Using SIESTA 5.4.2 and WC, we sought the share of Si replaced by Ge at which the bulk modulus of Si (diamond) comes to 91.23 GPa, with a tolerance of 1.00 GPa. Runs are available only at 0, 12.5, 50, 75 and 100 %.

A first calculation at 12.5 % yields 88.00 GPa. This falls short of the target, but a single run cannot show the direction. At 50 %, the second run yields 81.93 GPa. The last step went the wrong way, so the next run is at 0 %, on the other side. It gives 90.73 GPa. This lies close enough to the target of 91.23 GPa, and the search is complete after three runs.